The search runs over 12 crystals that contain gallium. The target band gap is 1.505 eV, within 0.080 eV. One candidate at a time gets a PBEsol+D3 calculation in SIESTA 5.4.2. The geometries were fixed in advance. They had been relaxed with PBEsol.

We do know the mean atomic mass of every candidate. The table lists it:

| candidate | structure | mean atomic mass (u) |
|---|---|---|
| Ga2CdSe4 | I-4 | 81.1 |
| AlGa5As4P2 | R3 | 61.4 |
| GaAlN2 | P-4m2 | 31.2 |
| Al2GaSbP2 | Cm | 51.2 |
| Ga5As3P2 | R3m | 63.5 |
| AlGa2As2P | P3m1 | 57.9 |
| Al2GaIn2Sb5 | R3m | 96.2 |
| Ga2AsP | P-4m2 | 61.3 |
| GaInO3 | P6_3/mmc | 46.5 |
| LuGa2InO6 | R3 | 52.5 |
| Al3Ga2Sb4As | R3m | 78.2 |
| GaAlAs2 | P-4m2 | 61.6 |

Here is a rule of thumb for crystals that contain gallium. When the mean atomic mass is higher, the band gap is mostly smaller. Earlier results support this, and we use it to choose. We calculate Al2GaIn2Sb5 first and get 0.000 eV. We fell short. So we pick Ga5As3P2, which has a lower mean atomic mass of 63.5 u. The result is 0.988 eV. The last two results define a straight line. That line reaches the target near a mean atomic mass of 46.4 u. So we take GaInO3, at 46.5 u, and get 1.426 eV. That is close enough to the target. This crystal is the one, and it took three runs to find.